Which of 11 crystals that contain selenium has a minimum direct gap of 1.877 eV, within 0.100 eV? To find out, we calculate the minimum direct gap with r2SCAN in VASP for one candidate after another. We already have the formation energy of every candidate from earlier calculations. These values are:

```
candidate   structure  formation energy (eV/atom)
MgSe        NiAs type                     -1.4492
ZnSe           P6_3mc                     -0.8449
K3SbSe4           R3c                     -1.0313
Zn5PbSe6         P3m1                     -0.7487
Bi3SbTe5Se         Cm                     -0.2525
ZnCd5SeS5          Cm                     -0.8045
In4TeSe2S        Fmm2                     -0.5085
ZnCd5SeS5          P2                     -0.8086
Cd4TeSe2S       P-42m                     -0.6959
GaInAg2Se4        I-4                     -0.5363
K3SeO4F        I4/mcm                     -1.8771
```

The choice is guided by what earlier results show for crystals that contain selenium: where the formation energy is higher, the minimum direct gap is mostly smaller. The search begins with K3SeO4F, and the result is 4.949 eV. Since the result exceeds the target, the next choice is ZnSe, whose formation energy of -0.8449 eV/atom is higher. It yields 1.890 eV. This is the crystal we were looking for, and the search ends here.